Among 8 crystals of space group Cm that contain carbon, we seek one with a density of states near the Fermi level of 0.411 states/eV per atom ± 0.020 states/eV per atom, computing candidates in turn with LDA using SIESTA. Geometries come from an earlier relaxation with PBE.

Already known for all candidates is the mean atomic mass, shown below.

```
candidate   mean atomic mass (u)
Ge3C                        57.5
Sc3NiBC3                    30.1
TaNbCN                      75.0
Sc3MnBC3                    29.6
Hf2Ti3B2C3                  55.8
Sc3FeBC3                    29.7
Si2Ge2SnC                   55.4
Sc3CoBC3                    30.1
```

The choice is guided by earlier results for crystals of space group Cm that contain carbon: those with a higher mean atomic mass mostly have a lower density of states near the Fermi level.

The first candidate, Sc3MnBC3, gives 0.569 states/eV per atom.

To lower the result, the next candidate has a higher mean atomic mass: Si2Ge2SnC at 55.4 u, yielding 0.165 states/eV per atom.

The result falls short of the target. Next is Sc3NiBC3, with a lower mean atomic mass of 30.1 u, which yields 0.398 states/eV per atom.

This crystal meets the target of 0.411 states/eV per atom, ending the search after three runs.